The goal is the biaxial strain in the (001) plane at which SiO2 (C222_1) has a band gap of 7.395 eV, to within 0.008 eV. Each run uses HSE06@PBE in GPAW 26.7.0. PBE was used for the relaxation that preceded these calculations. The choice of setting is limited to -2.4, -1.2, 0, +1.2 and +2.4 %.

The first run, at 0 %, gives 7.342 eV.

That is too low. One run does not show which way to go, so we try +2.4 %. This gives 7.242 eV.

Assuming a straight line through the last two runs, the target falls at about -1.3 %. The nearest setting, -1.2 %, gives 7.368 eV.

By a linear estimate, the target lies at about -2.0 %. The closest available setting is -2.4 %, and it gives 7.398 eV.

That is within the tolerance, so no further run is needed. Total: four runs.